Goal: a mean nearest-neighbour distance of 2.225 Å for CdNiO2 (R-3m), within 0.002 Å, by choice of biaxial strain in the (0001) plane. The runs are done with PET-OMat-S in UPET 0.3.1. The choice of settings is limited to -1.2, 0, +1.2 and +2.4 %.

A first run at 0 % returns 2.202 Å. It is known that stretching a crystal usually moves its atoms apart. The value so far is too low, so the next run uses +2.4 %, with a result of 2.226 Å. This meets the target of 2.225 Å within the tolerance, and the search stops. An interpolation between the runs places exactly 2.225 Å at about +2.30 %.